## Search over share of Se replaced by Te for the target lattice parameter b of ZrTiSe4 (single layer)

Runs with PBE in VASP 6.6.1 determine at which share of Se replaced by Te the lattice parameter b of ZrTiSe4 (single layer) equals 6.469 Å, within 0.020 Å. For this question, the workflow performs runs at 0, 37.5, 62.5, 87.5 and 100 % and at no intermediate setting.

Starting at 100 %, the calculation gives 6.746 Å.

An extreme setting gives the first value, and that value is too high. The search therefore continues on the one remaining side with 62.5 %, which returns 6.583 Å.

A straight line through the last two runs reaches the target at about 36 %. The nearest available setting is 37.5 %, which gives 6.479 Å.

The result matches the target of 6.469 Å within the tolerance, and the search stops after three runs.